Here are 12 crystals of space group I-4. We want one whose minimum direct gap comes to 3.21 eV, within 0.10 eV. Candidates are calculated one after another with r2SCAN in VASP 6.6.1. For every candidate, the mean atomic mass is already known:

```
candidate   mean atomic mass (u)
Ga4SeC2S                    51.7
Mg2GeSnP4                   45.5
ZnAlGaSe4                   68.3
Ga2HgTe4                   121.5
HfGe5Pb4                   137.0
Zr2SiGeO8                   34.3
Ag2HgI4                    132.0
YGa2InN4                    49.9
VBO4                        21.0
BPS4                        28.3
Sc2TaVO8                    37.5
CdCu2GeSe4                  78.5
```

The choice of candidates draws on a trend seen in crystals of space group I-4. There, a higher mean atomic mass mostly goes with a smaller minimum direct gap. Starting with Ga2HgTe4, we get 1.09 eV. That is too low, so the next candidate should have a lower mean atomic mass. The choice is Ga4SeC2S, whose mean atomic mass is 51.7 u. It gives 1.78 eV. The result is too low. The next pick is VBO4, with a lower mean atomic mass of 21.0 u. It returns 3.27 eV. The result falls within the tolerance. This is the crystal the search set out to find.